A search of crystals that contain hafnium for a given shear modulus

The question in this section is which of 12 crystals that contain hafnium has a shear modulus of 100.54 GPa, to within 5.00 GPa. The shear modulus was calculated one candidate at a time with PBEsol in GPAW. The following table shows the volume per atom of each candidate, which was obtained in earlier calculations.

```
candidate	structure	volume per atom (Å³)
Hf2GeSnO8	Immm	11.69
Y2HfB6	R-3m	11.06
HfSO	P2_13	15.05
HfAl3	Cu3Au type	16.75
HfSiS	P4/nmm	16.26
HfB2	P6/mmm	9.79
Zr2HfPb3O9	P3m1	14.39
HfSnO4	P-42_1m	12.37
ZrHfTeO3	Pmm2	17.84
HfMn	CsCl type	15.39
CaHfSO2	P4/mmm	16.80
Hf2TiC3	P-3m1	11.54
```

Among crystals that contain hafnium, previous results show that the shear modulus is mostly lower where the volume per atom is larger, so the choice was guided by the volume per atom.

1. The first candidate is HfAl3, and its shear modulus comes out as 68.48 GPa.
2. The value is below the target, so the next candidate has a smaller volume per atom. This is HfMn (15.39 Å³), which gives 70.42 GPa.
3. As this is too low, a crystal with a smaller volume per atom was needed, and HfSO, at 15.05 Å³, gives 60.66 GPa.
4. This is further from the target than before, despite the volume per atom of HfSO, so the volume per atom alone cannot guide the search. I carried on nonetheless. Since the result is too low, I moved to Zr2HfPb3O9, whose volume per atom is smaller at 14.39 Å³, and this gives 58.24 GPa.
5. Zr2HfPb3O9 gives a result further from the target, which goes against the rule of thumb and shows that the volume per atom is not all that counts. The search continues below. Since the result is too low, I moved to HfSnO4, whose volume per atom is smaller at 12.37 Å³, and this gives 94.43 GPa.
6. The last two results give a linear estimate of about 12.03 Å³ for the volume per atom. Among those left, Hf2GeSnO8 comes nearest at 11.69 Å³, and its result is 101.48 GPa.

The result is within the tolerance of the target, which means this is the crystal being looked for. The search took six runs.